The goal is an effective hole mass of 1.18 mₑ, within 0.07 mₑ, among 15 crystals that contain titanium. Each candidate is calculated in turn, using SCAN in VASP. Geometries were relaxed with r2SCAN before the runs reported here.

From earlier calculations, the minimum direct gap of every candidate is already known:

```
candidate            minimum direct gap (eV)
Ti2SnPb3O9 (Cm)                         3.04
TiSiC2 (P3m1)                           1.65
MgTiO3 (R3c)                            4.08
Ba2TiPbO6 (P4/mmm)                      1.53
Ba2TiSnO6 (P4/mmm)                      3.26
Sc3Ti2N3O4 (I-4m2)                      0.84
ZrHf2TiO8 (Pmm2)                        3.23
TiSiO4 (P-3m1)                          3.69
TiO2 (Pbca)                             2.68
ZrTiGe2O6 (Amm2)                        2.78
TiSi2GeO8 (P3m1)                        5.05
HfTi2SiO8 (C2/m)                        2.24
Zr2HfTiO8 (Cm)                          3.51
Ti4PdPt3Sn4 (P-43m)                     0.92
Sr2TiPbO6 (P4/mmm)                      1.37
```

The choice is guided by earlier results for crystals that contain titanium: where the minimum direct gap is larger, the effective hole mass is mostly larger as well.

For Ti2SnPb3O9, the first candidate, the result is 0.66 mₑ.

Too low. Moving to a larger minimum direct gap, we try TiSiO4 (3.69 eV) and get 1.16 mₑ.

That matches the target of 1.18 mₑ, and the search among crystals stops here.